Searching crystals that contain platinum for a given volume per atom

Among 13 crystals that contain platinum, which one has a volume per atom of 13.4 Å³, within 0.3 Å³? I find out with PET-OMat-S calculations in UPET, one crystal at a time.

The mean atomic mass is known for all candidates. The table below shows it.

```
candidate             mean atomic mass (u)
MnPtP (half-Heusler)                 93.66
MnNiPt (P3m1)                       102.90
CaPt4O8 (R-3m)                       72.95
MnFe2Ni12Pt (R-3m)                   66.63
AgPt3 (Cmmm)                        173.28
NaLaPt10 (P6/mmm)                   176.06
Pt3Ge2 (Cmcm)                       146.10
Fe2NiPt2 (I4mm)                     112.11
Mn2CoNi12Pt (I4/mmm)                 66.76
Co2Cu2Pt (R3m)                       88.01
Pt8Si3Ge (Pm)                       143.13
PdPt3Se8 (R-3)                      110.29
MnFe6Pt (P4/mmm)                     73.14
```

Earlier results for crystals that contain platinum show that those with a higher mean atomic mass mostly have a larger volume per atom. I use this to choose the next candidate. Starting with Pt8Si3Ge, I find 15.3 Å³. I need a lower value, so I go to a crystal with a lower mean atomic mass. For Fe2NiPt2, with 112.11 u, I get 13.3 Å³. That fits 13.4 Å³ within the tolerance, and the search ends after two runs.